## Finding the pressure at which Li2O (antifluorite) reaches a target density

For Li2O (antifluorite), the aim is to find the pressure at which the density comes to 2.12 g/cm³, within 0.01 g/cm³, using SCAN calculations in GPAW. Only the settings 0, 2, 4 and 8 GPa were available for the runs.

Starting at 0 GPa, the calculation gives 2.03 g/cm³. It is known that pressure raises the density. With the present value too low, the next run therefore uses 2 GPa, which yields 2.07 g/cm³. The last two runs, joined by a straight line, place the target at about 4.5 GPa. At 4 GPa, the nearest setting to that, the result is 2.11 g/cm³. Here the tolerance is met, and the search stops after three runs in total.